# Screening of crystals that contain nickel by formation energy

Of 9 crystals that contain nickel, the one whose formation energy equals -0.371 eV/atom to within 0.020 eV/atom is to be identified. Calculations are done singly, with PBEsol using VASP.

As a guide, the mean atomic mass of each candidate is tabulated below.

```
candidate   structure  mean atomic mass (u)
Al3CoNiCu        P3m1                  43.7
ZrNi4Cu         F-43m                  64.9
Ni2CuAgPd2       Amm2                  83.6
Fe11NiPt4        Pmmm                  90.8
Al3NiCu2        P-3m1                  44.5
MnFe2Ni2Pd         Cm                  65.1
Co5NiPt2         Immm                  92.9
NiPdB          Pmn2_1                  58.6
Ni3Sn2IN          R3m                  79.2
```

For crystals that contain nickel, previous results indicate that the formation energy is mostly higher when the mean atomic mass is higher. This is used to order the candidates. Starting with Fe11NiPt4, the result was -0.066 eV/atom. Too high. Following the rule of thumb, ZrNi4Cu was chosen next for its lower mean atomic mass of 64.9 u, and it gave -0.380 eV/atom. This identifies the crystal in question, and no further candidates were examined.